For LuNbO4 (P-4m2), which pressure brings the minimum direct gap to 1.934 eV, within 0.005 eV? We calculate it with WC, using FLEUR MaX-R8.1. We used structures already relaxed with PBE and did not relax them again. Only 0, 5, 10, 15 and 20 GPa are possible settings for a run here.

Run one, at 10 GPa: 1.913 eV. This is below the target, and one run is not enough to know which way to move. At 5 GPa the result is 1.936 eV.

That is inside the tolerance. No further runs are needed. Exactly 1.934 eV lies, by interpolation, at about 5.43 GPa.